### Crystals that contain antimony: matching a target effective electron mass

The task is to find which of 10 crystals that contain antimony has an effective electron mass of 0.09 mₑ, within 0.02 mₑ. The effective electron mass is calculated for one candidate at a time, with AK13 in VASP 6.6.1. The structures used here come from an earlier relaxation with r2SCAN. For each candidate, the band gap is known from previous calculations. The table collects these values.

| candidate | band gap (eV) |
|---|---|
| AlGa3InSb5 (R3m) | 0.377 |
| Al7Sb2As2P3 (R3m) | 1.434 |
| TiIrSb (half-Heusler) | 1.036 |
| AlIn2Sb2P (P3m1) | 0.302 |
| B7Sb2As2P3 (R3m) | 0.861 |
| AlGaIn2Sb4 (R3m) | 0.348 |
| ScSbO4 (Cmmm) | 2.591 |
| ZrIrSb (half-Heusler) | 1.502 |
| HfIrSb (half-Heusler) | 1.278 |
| ZnAlSbTe (R3m) | 2.139 |

Earlier results for crystals that contain antimony show a trend. Those with a larger band gap mostly have a larger effective electron mass. This guides the choice. The rule applies only to crystals that contain antimony.

The search starts with ScSbO4. The result is 0.45 mₑ. This lies above the target. The search moves to a smaller band gap. The candidate is Al7Sb2As2P3 (1.434 eV), and it gives 0.48 mₑ. Against the rule of thumb, Al7Sb2As2P3 moved the value away from the target. The band gap does not settle everything. The search carries on. We are above the target, so the next crystal should have a smaller band gap. AlIn2Sb2P fits, with 0.302 eV, and gives 0.08 mₑ. It matches the target of 0.09 mₑ. The search stops after three runs.